Goal: a lattice parameter a of 3.8353 Å, within 0.0400 Å, among 11 crystals of space group Pmn2_1 that contain oxygen. One candidate per run, calculated with WC in SIESTA. The mean atomic mass is available for all candidates beforehand:

```
candidate  mean atomic mass (u)
GeSnO4                       43
YHO2                         30
FeHO2                        22
TaVO5                        45
TiWO5                        45
WSnO5                        55
InHO2                        37
HfWO5                        63
MgZnO2                       30
AlHO2                        15
HfWO4                        71
```

The choice is guided by earlier results for crystals of space group Pmn2_1 that contain oxygen: a higher mean atomic mass there mostly comes with a larger lattice parameter a.

InHO2 comes first and gives 3.3204 Å. To raise the result, WSnO5 is tried, with a higher mean atomic mass of 55 u. It gives 3.7940 Å. Linear estimate: mean atomic mass of about 57 u. Nearest remaining candidate: HfWO5 (63 u), giving 3.8377 Å. The search stops here, since this crystal matches 3.8353 Å.